The volume per atom of SrO (rock salt) as a function of share of Sr replaced by Ca

Using PET-OMAD-S in UPET, we search for the share of Sr replaced by Ca that gives SrO (rock salt) a volume per atom of 16.0 Å³, within 0.2 Å³. Only the settings 0, 25, 50, 75 and 100 % were available for the calculations.

The search begins at 75 %, with a result of 14.4 Å³. This is too low, but a single point does not show the direction, so we make a second run at 100 %. The result is 13.5 Å³.

A straight line through the last two runs reaches the target at about 31 %. The nearest available setting is 25 %, which gives 16.1 Å³. That is close enough to the target of 16.0 Å³, and the search stops after three runs.